To identify a crystal with a shear modulus of 13.68 GPa (tolerance 0.80 GPa) among 13 crystals that contain arsenic, candidates were calculated sequentially with SevenNet-0+D3(BJ) in SevenNet 0.13.0. Values of formation energy for each candidate, from earlier calculations, are listed below.

```
candidate	formation energy (eV/atom)
In2BiAs (P-4m2)	-0.0012
AlGa4InAs6 (Cm)	-0.3057
Ga3AsP2O12 (C2)	-1.9672
Al3Ga4As7 (C2)	-0.3719
Ga8As3P5 (Pm)	-0.3712
GaInAs2 (R3m)	-0.2197
Al2SbAs (P-4m2)	-0.2511
Al2In4AsPN4 (Cm)	-0.1864
MgCdGe2As4 (I-4)	-0.1526
Al2InAs2P (Cm)	-0.3863
Bi3As5O12 (P1)	-1.2606
Al2SbAs (Pmm2)	-0.2532
Ba2TaAsO6 (Fm-3m)	-2.5496
```

Among crystals that contain arsenic, a higher formation energy has mostly been found together with a lower shear modulus in earlier results. This trend is used to select candidates.

1. Starting with Al2SbAs (Pmm2), the result is 21.63 GPa.
2. Above target. Next is In2BiAs, with a higher formation energy (-0.0012 eV/atom). Result: 8.99 GPa.
3. A straight line through the last two results puts the target at a formation energy of about -0.0947 eV/atom. Of the remaining candidates, MgCdGe2As4 comes nearest (-0.1526 eV/atom), and it gives 13.25 GPa.

This is the required crystal. The search is complete after three runs.